We search 14 crystals that contain bismuth for one with a maximum zone-centre phonon frequency without LO shift of 538.1 cm⁻¹, within 10.0 cm⁻¹, and calculate the maximum zone-centre phonon frequency without LO shift with PET-MAD-S 1.6+D3(BJ) in UPET for one candidate at a time.

The following table collects the bulk modulus of the candidates from earlier calculations.

```
candidate    structure  bulk modulus (GPa)
Bi2Sb2Te5Se         Cm                  29
AgBiPCl            R3m                  51
K4Ag2BiAs         Amm2                  21
ScBiN2            C2/m                 150
TaBiF8            Cmmm                  54
BiSb3Te4Se2         Pm                  29
ScBi2SbTe6          Cm                  30
Bi3SbTe3Se3         Pm                  32
BiTeF           P6_3mc                  31
BiSbTe3             Cm                  28
InBiSb4Te9          Cm                  30
LiBiCl4           C2/m                  17
Bi3SbTe3Se3        R3m                  33
Sc2BiN3           Immm                 175
```

The search relies on earlier results for crystals that contain bismuth, in which a higher bulk modulus mostly comes with a higher maximum zone-centre phonon frequency without LO shift.

First we calculate InBiSb4Te9 and obtain 175.8 cm⁻¹.

We are below the target and move to a higher bulk modulus: ScBiN2, at 150 GPa, yields 542.0 cm⁻¹.

This is the crystal in question, and the search ends after two runs.